This workflow looks for the biaxial strain in the (11-20) plane that brings the minimum direct gap of MgZn2Te3 (P3m1) to 1.102 eV, allowing a deviation of 0.009 eV, and answers the question with LDA calculations in CP2K. Structural relaxation was carried out earlier with r2SCAN, and the relaxed structures served as input for these calculations. The available settings are -1.6, -0.8, 0, +0.8 and +1.6 %, and runs at any other setting are not possible.

The first run, at +1.6 %, gives 1.011 eV. With the starting setting at the edge of what is available and its result below the target, the search can only proceed in one direction. It moves to +0.8 %, where the calculation returns 1.103 eV. This result lies within the tolerance around the target of 1.102 eV, so the search stops here after two runs.